Matching a prescribed mean nearest-neighbour distance within a set of crystals that contain sulfur

To find which of 11 crystals that contain sulfur reaches a mean nearest-neighbour distance of 2.848 Å within 0.007 Å, the candidates are calculated one by one with PBE+D3(BJ) in GPAW. The following table gives the known mean atomic mass of every candidate.

```
candidate    structure  mean atomic mass (u)
InS              P-6m2                 73.44
GaIn3S4             Cm                 67.80
WMo3Se3S5         P3m1                 72.41
VMoTeS3           P3m1                 61.78
BiSb3Te3S3          Cm                105.32
TiSn2Se4S2        P3m1                 73.92
Ti3SnS8          P-3m1                 43.23
Al2AsPSe4S4        P-4                 50.33
GaInSeS             Pm                 73.89
Hf2TeS3           P3m1                 96.79
ReSnS4           P-6m2                 72.19
```

For crystals that contain sulfur, earlier results indicate that a higher mean atomic mass usually comes with a larger mean nearest-neighbour distance. The search uses this as a guide.

The first candidate is WMo3Se3S5, with a mean nearest-neighbour distance of 2.434 Å. Too low a result points to a higher mean atomic mass, and BiSb3Te3S3, at 105.32 u, is calculated next, yielding 2.848 Å. With this result inside the tolerance, the search among crystals ends after two runs.